Finding a crystal with a chosen maximum zone-centre phonon frequency without LO shift among crystals that contain sulfur

Our goal is a crystal with a maximum zone-centre phonon frequency without LO shift of 330.46 cm⁻¹, within 6.00 cm⁻¹, chosen from 9 crystals that contain sulfur. The calculations use PET-OMat-S in UPET 0.3.1, and we run them for one candidate at a time.

The table below lists the volume per atom of each candidate, known from earlier calculations.

```
candidate          volume per atom (Å³)
Cd2Pb2SeS3 (P3m1)                31.785
ZnSn5Se5S (Pm)                   29.475
Hg6TeS5 (P3m1)                   28.496
Ru2Sb2TeS (P2_1)                 20.748
CdSnSeS (Pmm2)                   32.152
Pb6TeSe3S2 (P2)                  30.234
Li3NbS4 (P-43m)                  28.198
Zn3Te2S (P3m1)                   26.360
MnZnSeS (R3m)                    18.393
```

Earlier results for crystals that contain sulfur show that those with a larger volume per atom mostly have a lower maximum zone-centre phonon frequency without LO shift. We can use this to guide our choice among the candidates.

The first candidate is Pb6TeSe3S2. Its maximum zone-centre phonon frequency without LO shift comes out as 192.09 cm⁻¹. Since the value is too low, a crystal with a smaller volume per atom is chosen next. This is Ru2Sb2TeS, with 20.748 Å³, and it gives 348.43 cm⁻¹. The result is above the target. Moving to a larger volume per atom leads to Zn3Te2S, whose volume per atom is 26.360 Å³. The calculation gives 283.54 cm⁻¹. The search has now run its course without finding the crystal it was looking for. Based on the results and the rule we followed, the volume per atom of that crystal should lie between 20.748 Å³ and 26.360 Å³. The remaining candidates all lie outside this range. For reference, the closest result was that of Ru2Sb2TeS, at 348.43 cm⁻¹.